Among 9 sheets that contain arsenic, the search looks for a net spin moment per atom of 0.396 μB, allowing 0.040 μB. Each candidate is calculated separately with PBEsol in GPAW.

Known values of the mean nearest-neighbour distance, from previous calculations, for all candidates:

\begin{tabular}{lr}
\hline
candidate & mean nearest-neighbour distance (Å) \\
\hline
Ni2AsI & 2.407 \\
Fe2AsCl & 2.413 \\
CrAsSe4 & 2.471 \\
MnAsS3 & 2.321 \\
TaVAs2Br2 & 2.528 \\
NbVAs2Br2 & 2.518 \\
TaNbV2As4Br4 & 2.522 \\
Fe2AsI & 2.480 \\
Mn2AsPS6 & 2.189 \\
\hline
\end{tabular}

The choice of the next candidate follows a trend from earlier results for sheets that contain arsenic: where the mean nearest-neighbour distance is larger, the net spin moment per atom is mostly smaller.

The search starts with Ni2AsI, which gives 0.281 μB. The value is too low. The candidate MnAsS3 has a smaller mean nearest-neighbour distance, 2.321 Å, and its result is 0.400 μB. The crystal meets the criterion, so no further candidate is needed. Total: two runs.